## Finding the biaxial strain in the (0001) plane that gives MgGeN2 (R3m) a chosen mean nearest-neighbour distance

We seek the biaxial strain in the (0001) plane at which MgGeN2 (R3m) has a mean nearest-neighbour distance of 1.901 Å, to within 0.001 Å, and determine it with WC calculations in SIESTA 5.4.2. Only a discrete set of settings can be examined here, namely -1.6, -0.8, 0, +0.8 and +1.6 %.

We begin at 0 % and obtain 1.894 Å. It helps here to recall that stretching a crystal usually moves its atoms apart. The value obtained so far is too low, so the next run uses +1.6 %, on the side this indicates, and yields 1.907 Å.

By a linear estimate from the two latest runs the target lies at about +0.86 %, so the next run is made at +0.8 %, the nearest setting available. It gives 1.901 Å. That is within the tolerance, and the search stops here.